# Searching films that contain silicon for a wanted ionisation energy

Here we search among 11 films that contain silicon for one with an ionisation energy of 8.414 eV, within 0.100 eV. Each candidate is calculated in turn with PBEsol in GPAW 26.7.0. All structures used here had first been relaxed with PBE.

From earlier calculations, the band gap of each candidate is already known, and the table below lists these values.

| candidate | crystal structure | film | band gap (eV) |
|---|---|---|---|
| Si2GeN4(010) | P2_1/m | 7.5 Å | 0.9 |
| Y2Si2O7(110) | C2/m | 16.3 Å | 4.2 |
| SiGe2Pb(11-20) | R3m | 4.2 Å | 0.5 |
| SiO2(0001) | P3_121 | 7.4 Å | 3.5 |
| Si3Sn(11-20) | R3m | 4.1 Å, H-capped | 2.0 |
| Si2GeC(100) | Pmn2_1 | 3.4 Å | 0.8 |
| Si2Ge3O10(001) | – | 7 Å, Si at the surface | 0.4 |
| Si5Sn(11-20) | P3m1 | 6.0 Å, H-capped | 1.4 |
| TiSiO4(100) | Cmmm | 6.3 Å | 3.0 |
| HfSiSe(100) | P4/nmm | 7.1 Å | 0.2 |
| SiGe6(001) | C2/m | 9.2 Å, H-capped | 0.7 |

Earlier results for films that contain silicon show that those with a larger band gap mostly have a higher ionisation energy, and we use this to guide the choice.

Si2GeC(100) goes first, with an ionisation energy of 4.856 eV.

That is too low, so next comes a crystal with a larger band gap: SiO2(0001), whose band gap is 3.5 eV. It gives 8.451 eV.

Its value matches the target of 8.414 eV within the tolerance, so this is the crystal the search was meant to find.